I search 11 crystals of space group P4/mmm for a density of 4.461 g/cm³, allowing 0.200 g/cm³. One candidate at a time, I compute the density with PBE in VASP 6.6.1. The mean atomic mass of each candidate is already known and listed below.

<table>
<tr><th>candidate</th><th>mean atomic mass (u)</th></tr>
<tr><td>YAl3N4</td><td>28.2</td></tr>
<tr><td>AuCF</td><td>76.0</td></tr>
<tr><td>Sn2TeO</td><td>95.3</td></tr>
<tr><td>La2O</td><td>97.9</td></tr>
<tr><td>Na2V2Te3</td><td>75.8</td></tr>
<tr><td>ZnPt</td><td>130.2</td></tr>
<tr><td>CsZn4Mo</td><td>81.7</td></tr>
<tr><td>AlB2Sb3</td><td>69.0</td></tr>
<tr><td>BeCdTeSe</td><td>82.0</td></tr>
<tr><td>ErTl3Br</td><td>172.1</td></tr>
<tr><td>NbC2</td><td>39.0</td></tr>
</table>

Earlier results for crystals of space group P4/mmm show that those with a higher mean atomic mass mostly have a higher density. I use this to choose the next candidate.

My first choice is AuCF, which gives 9.065 g/cm³. Too high. I move to a lower mean atomic mass and choose NbC2 (39.0 u), which gives 6.112 g/cm³. To bring the value down I need a lower mean atomic mass, so I calculate YAl3N4 (28.2 u) and find 4.474 g/cm³. This is the crystal I was looking for, found after three runs.